This section looks for the biaxial strain in the (11-20) plane at which the Fermi velocity of HfMoN2 (P-6m2) comes to 2.535 ×10⁵ m/s (to within 0.007 ×10⁵ m/s). The calculations use RPBE in VASP. Only the settings 0, +0.5, +1 and +1.5 % are available for calculation.

A first calculation at 0 % yields 2.669 ×10⁵ m/s. With the first setting already at the limit of the range and its result too high, every remaining candidate lies on one side. Next in line is +0.5 %, with a result of 2.612 ×10⁵ m/s.

A straight line through the last two runs reaches the target at about +1.18 %. The nearest available setting is +1 %, which gives 2.567 ×10⁵ m/s. Drawing a straight line through the last two results, we expect the target at about +1.36 %. The nearest setting we can use is +1.5 %. It gives 2.537 ×10⁵ m/s. This is within the tolerance of the target, and the search is complete.